## Finding the biaxial strain in the (001) plane at which Sr2CaRuO6 (I4/m) reaches a given density

For Sr2CaRuO6 (I4/m), the density depends on the biaxial strain in the (001) plane. The aim is a density of 5.23 g/cm³, within 0.01 g/cm³. We calculate it with PBEsol in VASP 6.6.1. The choice of setting is limited. A run can be made at -2.4, -1.6, -0.8 and 0 % only.

The search starts at 0 %, which gives 5.12 g/cm³. So far the result is too low. It is known that stretching a crystal usually lowers its density. The search therefore moves to -0.8 %. The value there is 5.17 g/cm³.

A straight line through the last two runs reaches the target at about -1.76 %. The nearest available setting is -1.6 %. It gives 5.22 g/cm³. This is within the tolerance. No further run is needed.